At which strain along [010] under uniaxial stress does the band gap of CrMo3O12 (Pm) reach 1.02 eV, within 0.01 eV? vdW-DF2 calculations in SIESTA 5.4.2 answer this. Before these calculations, rVV10 relaxes the crystal structures. Only -1, -0.5, 0, +0.5 and +1 % are available as settings for the runs.

At 0 %, the first calculation yields 1.04 eV. That is too high, and one run does not show which way to go, so we try −0.5 %. It gives 1.07 eV. A straight line through the last two runs reaches the target at about +0.33 %. The nearest available setting, +0.5 %, gives 1.02 eV. With this run the target 1.02 eV is met within the tolerance. The search is complete after three runs.